The aim is to find the biaxial strain in the (10-10) plane that brings the density of Zr2GaFe3 (P6_3/mmc) to 8.072 g/cm³, within 0.010 g/cm³. Each run is a PBEsol calculation in the unnamed plane-wave code. For reference, the available settings are 0, +0.8, +1.6 and +2.4 %, and no others.

Starting at 0 %, the calculation gives 8.153 g/cm³. So far the result is too high, and stretching a crystal usually lowers its density. The search therefore continues with +1.6 %, and the value becomes 7.983 g/cm³. A straight line through the last two runs reaches the target at about +0.76 %. The nearest available setting is +0.8 %, which gives 8.067 g/cm³. This falls within the tolerance, so the search is complete.